Target: minimum optical phonon frequency of ZrO2 (P4_2/nmc) equal to 106.47 cm⁻¹, tolerance 2.00 cm⁻¹. Variable: pressure. Method: r2SCAN. Program: the unnamed code. Runs are available only at the following settings: 0, 1.5, 3 and 6 GPa.

At 0 GPa, the calculated value is 102.88 cm⁻¹.

First run: boundary setting, value too low. Consequently only one direction is open. The next run, with 1.5 GPa, returns 112.25 cm⁻¹.

No available setting meets the tolerance. The target of 106.47 cm⁻¹ falls between the results for 0 GPa and 1.5 GPa, which are adjacent settings. Closest result: 102.88 cm⁻¹, with 0 GPa. A straight line between the two results gives the target at approximately 0.6 GPa.